# Crystals of space group P-3m1: screening for a given mean nearest-neighbour distance

Goal: find which of 17 crystals of space group P-3m1 comes to a mean nearest-neighbour distance of 2.743 Å, within 0.030 Å. I ran LDA in VASP, one candidate after another.

For each candidate the mean atomic mass is already known and given here.

| candidate | mean atomic mass (u) |
|---|---|
| GaInSe2 | 86 |
| NbCrMo2N4 | 49 |
| NaNi2Au2P4 | 73 |
| CaAl2Si2 | 30 |
| HfTaC2 | 96 |
| VMo3N4 | 49 |
| Al6Co2Ni | 38 |
| La2O3 | 65 |
| ZnHgPt2Si4 | 96 |
| GaIn2N3 | 57 |
| ScGa2InO6 | 40 |
| Sn3Se2S4 | 71 |
| BaSrPt2As2 | 127 |
| CuPtSn2 | 124 |
| ZrHfVN3 | 60 |
| ZnCu2SnO4 | 47 |
| LaLuAl2O6 | 46 |

In earlier results for crystals of space group P-3m1, the mean nearest-neighbour distance is mostly larger when the mean atomic mass is higher. This trend guides the choice.

1. The search starts at ZrHfVN3, whose mean nearest-neighbour distance is 2.156 Å.
2. Since the result is below the target, I picked CuPtSn2, with a higher mean atomic mass of 124 u. Its result is 2.636 Å.
3. Below the target, so I went to a higher mean atomic mass. BaSrPt2As2 (127 u) gives 2.745 Å.

That is close enough to 2.743 Å, so the search ends with this crystal.